# NbInO4 (P-4m2): finding the pressure that gives the wanted minimum direct gap

The task is to find the pressure that brings the minimum direct gap of NbInO4 (P-4m2) to 3.47 eV, within 0.01 eV. Calculations with G0W0@PBE in ABINIT answer it. The crystal structures come from an earlier relaxation with PBEsol. At present the workflow accepts just the settings 0, 2, 4 and 6 GPa.

Our first run uses 0 GPa and returns 3.39 eV. Because the first run starts at the end of the available range and falls short of the target, the search continues only on the remaining side. Setting 2 GPa follows and yields 3.41 eV. Still short of the target, we push further to 6 GPa, which gives 3.47 eV. The result matches 3.47 eV within the tolerance, and the search stops after three runs.